Search for a target electron affinity among films that contain sulfur

Using r2SCAN in the unnamed code, the electron affinity is calculated for candidates from a set of 13 films that contain sulfur, one after another, until one reaches 4.29 eV within 0.06 eV. Before these calculations, the structures had been relaxed with PBE.

Earlier calculations give the band gap of each candidate, as listed in the following table.

| candidate | crystal structure | film | band gap (eV) |
|---|---|---|---|
| Pb4SeS3(11-20) | R-3m | 10.7 Å | 0.4 |
| CuAsS(100) | Pnma | 17.1 Å | 0.2 |
| Pb3Se2S(001) | Immm | 13.0 Å | 1.2 |
| ZnCd3Se2S2(010) | Cm | 10.4 Å | 1.9 |
| Zn4Te2SeS(010) | Cm | 10.4 Å | 2.2 |
| PdSeS(100) | Pca2_1 | 5.8 Å | 0.9 |
| Mg2Zn3SnSe3S3(10-10) | P31m | 12.1 Å | 1.9 |
| CdPbSeS(11-20) | R3m | 6.3 Å | 2.0 |
| Li3PSe2S2(100) | P-42_1m | 12.3 Å | 2.2 |
| Sn4PbTe2S3(11-20) | R3m | 8.6 Å | 1.1 |
| RbLuSO(11-20) | R3m | 7.4 Å | 2.9 |
| Ag4GeCS6(010) | Cm | 17.7 Å | 1.0 |
| SnPb4S5(100) | I4/mmm | 8.5 Å | 1.4 |

Earlier results for films that contain sulfur indicate that the band gap and the electron affinity mostly move in opposite directions. Candidates with a larger band gap are therefore expected to have a smaller electron affinity.

For the first candidate, Sn4PbTe2S3(11-20), the calculated electron affinity is 3.56 eV. The result lies below the target, so the search turns to CuAsS(100), whose band gap of 0.2 eV is smaller. Its calculated value is 4.26 eV. That result is within the tolerance, so this is the crystal that was sought.